## Density across crystals that contain niobium: a targeted search

With AM05 in Quantum ESPRESSO, 12 crystals that contain niobium are calculated one at a time until a density within 0.30 g/cm³ of 7.27 g/cm³ is found. For each candidate the mean atomic mass is known in advance. The table gives these values.

| candidate | structure | mean atomic mass (u) |
|---|---|---|
| NbRu | CsCl type | 97.0 |
| TiNbRu2 | P4/mmm | 85.7 |
| LiNbO3 | cubic perovskite | 29.6 |
| NbRuN2 | P-6m2 | 55.5 |
| NbVC | P3m1 | 52.0 |
| TaNbC | P3m1 | 95.3 |
| NbVC2 | R-3m | 42.0 |
| Hf2NbC2N | P3m1 | 81.3 |
| KNbO3 | P4mm | 36.0 |
| YNbO4 | P-4m2 | 41.0 |
| NbWMo2 | P4/mmm | 117.2 |
| Li2TaNbO6 | R-3 | 38.4 |

For crystals that contain niobium, previous results show that the density is mostly higher where the mean atomic mass is higher. The next candidate is chosen with this in mind.

Candidate 1: Hf2NbC2N. Result: 11.67 g/cm³. Too high. Moving to a lower mean atomic mass, the search takes KNbO3, whose mean atomic mass is 36.0 u, and obtains 4.62 g/cm³. On a linear estimate the target corresponds to a mean atomic mass of about 53.0 u. Among those left, NbVC lies closest with 52.0 u. Its result is 7.06 g/cm³. This crystal meets the target of 7.27 g/cm³, which concludes the search after three runs.